**Screening sheets that contain manganese by maximum atomic spin moment**

This search goes through 10 sheets that contain manganese, calculating one maximum atomic spin moment at a time with PBE+D3(BJ) in VASP, until one comes within 0.05 μB of 2.88 μB. For each candidate we already have the density of states near the Fermi level from previous calculations:

```
candidate                    form  DOS within 0.2 eV of the Fermi level (states/eV per atom)
VMn3O8                   2 layers                                                       0.29
VMn2SbTe5                2 layers                                                       0.64
MnS2       turned 180°, S over Mn                                                       0.36
MnGa2S4              single layer                                                       0.31
MnAlGaSe4            single layer                                                       0.27
Mn3CrO8                  2 layers                                                       0.33
MnInBiTe4            single layer                                                       0.26
MnCo2O6              single layer                                                       0.74
Mn2FeO6              single layer                                                       0.55
Mn4TeSe3             single layer                                                       0.51
```

The choice of candidate is guided by earlier results for sheets that contain manganese, in which a higher density of states near the Fermi level mostly came with a smaller maximum atomic spin moment.

A first calculation for MnAlGaSe4 gives 3.96 μB.

Too high. The next choice is Mn4TeSe3, with a higher density of states near the Fermi level of 0.51 states/eV per atom, and it yields 1.57 μB.

The linear estimate from the last two results is a density of states near the Fermi level of about 0.38 states/eV per atom. The closest remaining candidate is MnS2, with 0.36 states/eV per atom, and it yields 2.81 μB.

Drawing a straight line through the previous two points, the target should be near a density of states near the Fermi level of 0.35 states/eV per atom. The nearest remaining candidate is Mn3CrO8, at 0.33 states/eV per atom, which gives 2.84 μB.

With a result this close to 2.88 μB, this crystal is the answer, found after four runs.